The task is to find, among 13 crystals of space group P3m1, one whose mean nearest-neighbour distance is 2.578 Å to within 0.010 Å. Each candidate is calculated separately with PBE+rVV10L in VASP 6.6.1.

The mean atomic mass of every candidate is already known and is listed below.

| candidate | mean atomic mass (u) |
|---|---|
| Cd2TeSe | 107.85 |
| Si5Ge | 35.51 |
| Be2CdHgS4 | 57.41 |
| Ti2SeS3 | 45.15 |
| Ga3InTe4 | 104.30 |
| Si2Sn | 58.29 |
| Ti2AlRu | 55.95 |
| Hg2TeSe | 151.94 |
| GaGe2SbTe5 | 108.30 |
| Si2Pb | 87.79 |
| HfTeS | 112.72 |
| WMoTe2Se2 | 115.49 |
| Si5Sn | 43.19 |

Earlier results for crystals of space group P3m1 show that those with a higher mean atomic mass mostly have a larger mean nearest-neighbour distance. This guides the choice.

For the first candidate, Si5Sn, the calculation gives 2.395 Å. This is too low, so the next candidate should have a higher mean atomic mass: Si2Pb, with 87.79 u. It gives 2.526 Å. A straight line through the last two results puts the target at a mean atomic mass of about 105.49 u. Among the remaining candidates, Ga3InTe4 comes nearest, with 104.30 u, and gives 2.645 Å. To summarize the outcome: the wanted crystal should have a mean atomic mass between 87.79 u and 104.30 u, judging by the results and by the rule used throughout. None of the untried candidates lies there, so the search stops without a match. For reference, the closest value is 2.526 Å, found for Si2Pb.